A search among crystals of space group Pm for a crystal with a given minimum direct gap

Which of 14 crystals of space group Pm has a minimum direct gap of 0.71 eV, within 0.04 eV? We calculate the minimum direct gap one candidate at a time with r2SCAN+D3(BJ) in VASP.

Values of the volume per atom from earlier calculations are available for all candidates and appear in the table that follows.

| candidate | volume per atom (Å³) |
|---|---|
| HfTiSe2S2 | 22.2 |
| W4Se5S3 | 19.5 |
| WTeSe | 23.2 |
| GaIn3Te4 | 34.4 |
| Mo4Te3SeS4 | 21.4 |
| Al2Ga6Te3Se3S2 | 26.0 |
| GaIn3S4 | 25.0 |
| GaIn3Se4 | 28.2 |
| Bi3SbTe6 | 34.5 |
| Ga3SbTe4Se2 | 28.2 |
| Ga2In2AsP3 | 23.3 |
| Ag2C2SN2O | 16.4 |
| GaIn3TeSe3 | 29.8 |
| Hf2TeSeS2 | 25.2 |

Previous results for crystals of space group Pm suggest that their minimum direct gap mostly falls as the volume per atom rises, being smaller where the volume per atom is larger. This relation guided which candidates were tried.

1. The first calculation, for Mo4Te3SeS4, yields 1.17 eV.
2. To bring the result down, we choose a crystal with a larger volume per atom, Hf2TeSeS2 at 25.2 Å³, which gives 0.40 eV.
3. From the last two results, a linear estimate suggests a volume per atom of about 23.7 Å³. Among the remaining crystals, Ga2In2AsP3 (23.3 Å³) lies nearest and gives 0.71 eV.

That places it within the tolerance, and the search concludes after three runs.